## Search over biaxial strain in the (001) plane for a set strain normal to the plane of ZrSi5N8 (I-4)

Search for the biaxial strain in the (001) plane that brings the strain normal to the plane of ZrSi5N8 (I-4) to 2.312 %, within 0.200 %, using LDA calculations in Quantum ESPRESSO. The available settings are -1.5, -0.75, +0.75 and +1.5 %. No runs are possible between or beyond them.

First run at -0.75 %: 1.151 %. As the value is too low and a crystal that is stretched in a plane usually gets thinner across it, the search moves to -1.5 %. This gives 2.252 %. This is close enough to 2.312 %, so the search ends here, after two runs.